Selecting crystals of three elements by their maximum zone-centre phonon frequency without LO shift: a worked example

Which of 13 crystals of three elements has a maximum zone-centre phonon frequency without LO shift of 286 cm⁻¹, within 30 cm⁻¹? The maximum zone-centre phonon frequency without LO shift is calculated for one candidate at a time with PBE in VASP 6.6.1. Earlier calculations give the mean nearest-neighbour distance of each candidate, as listed below.

\begin{tabular}{lr}
\hline
candidate & mean nearest-neighbour distance (Å) \\
\hline
SrTaO3 (cubic perovskite) & 2.201 \\
MgCd2Se3 (P3m1) & 2.641 \\
KClO4 (F-43m) & 1.755 \\
Hg5Te3Se2 (I-4m2) & 2.796 \\
HgCdSe2 (P3m1) & 2.698 \\
GaCuSi (half-Heusler) & 2.517 \\
NaTaO3 (cubic perovskite) & 2.155 \\
HfMoO5 (Pm) & 1.889 \\
Na2InSn (P6\_3/mmc) & 3.155 \\
InAgSn (half-Heusler) & 2.980 \\
Rb2PtS2 (Immm) & 2.808 \\
Al4GaSb5 (R3m) & 2.696 \\
ScIn3N4 (Pm-3m) & 2.334 \\
\hline
\end{tabular}

Among crystals of three elements, a larger mean nearest-neighbour distance mostly goes with a lower maximum zone-centre phonon frequency without LO shift, as earlier results show. We use this to choose among the candidates.

The first calculation is for Na2InSn and gives 162 cm⁻¹.

The value is short of the target, so a crystal with a smaller mean nearest-neighbour distance comes next. For InAgSn, with 2.980 Å, the result is 120 cm⁻¹.

InAgSn gives a result further from the target, although the rule of thumb suggested otherwise. Other factors besides the mean nearest-neighbour distance play a role. The search continues. To raise the result, we choose a smaller mean nearest-neighbour distance. The candidate HgCdSe2 (2.698 Å) gives 169 cm⁻¹.

Linear estimate: a mean nearest-neighbour distance of about 2.025 Å. Nearest candidate left: NaTaO3, with 2.155 Å. Result: 563 cm⁻¹.

Linear estimate from the last two results: mean nearest-neighbour distance about 2.537 Å. The nearest remaining candidate, GaCuSi at 2.517 Å, gives 258 cm⁻¹.

This crystal meets the target of 286 cm⁻¹ within the tolerance. The search ends here, after five runs.